**ZrPtGe (half-Heusler): finding the pressure that gives a chosen density**

We seek the pressure at which the density of ZrPtGe (half-Heusler) comes to 10.774 g/cm³, within 0.030 g/cm³. Each run is a calculation with SCAN in GPAW. The available runs are limited to 0, 3, 6 and 12 GPa.

A first calculation at 0 GPa gives 10.420 g/cm³. At this stage the value is too low. Because pressure raises the density, the search moves to 3 GPa. The result is 10.604 g/cm³.

A linear estimate from the last two runs puts the target near 5.8 GPa. We run at 6 GPa, the closest available setting, and obtain 10.778 g/cm³. This value is close enough to the target of 10.774 g/cm³. No further run is needed.